Target: a work function of 3.88 eV, within 0.07 eV. Candidates: 10 films that contain titanium. Method: PBEsol in Quantum ESPRESSO 7.5, one candidate per run. Known values of mean nearest-neighbour distance from earlier calculations:

| candidate | crystal structure | film | mean nearest-neighbour distance (Å) |
|---|---|---|---|
| Ti4CN(100) | I-4m2 | 4.2 Å | 2.057 |
| TiSi2(001) | Cmcm | 5.3 Å | 2.477 |
| Ti4VN5(001) | Immm | 22.2 Å | 2.057 |
| ZrTi3N4(010) | C2/m | 7.6 Å | 2.022 |
| HfTiSi2Ge2(100) | C2 | 4.3 Å | 2.536 |
| HfTiCrN3(110) | I4mm | 6.5 Å | 2.034 |
| HfTiN2(11-20) | P-6m2 | 7.6 Å | 2.064 |
| TiAlRu2(110) | P4/mmm | 4.3 Å | 2.517 |
| HfTi5N6(100) | C2/m | 13.6 Å | 2.053 |
| TiSiGe(110) | F222 | 6.3 Å | 2.447 |

For films that contain titanium, mean nearest-neighbour distance and work function mostly rise together in earlier results. A larger mean nearest-neighbour distance therefore suggests a larger work function.

A first calculation, for TiAlRu2(110), gives 4.65 eV. Too high, so a crystal with a smaller mean nearest-neighbour distance is tried: TiSiGe(110), at 2.447 Å, which gives 4.71 eV. Against expectation, TiSiGe(110) moved the result away from the target. Mean nearest-neighbour distance is only part of the picture. The search continues. Since the value is too high, we try HfTiN2(11-20). Its mean nearest-neighbour distance of 2.064 Å is smaller. The result is 3.92 eV. The result is close enough to 3.88 eV, so this is the crystal looked for.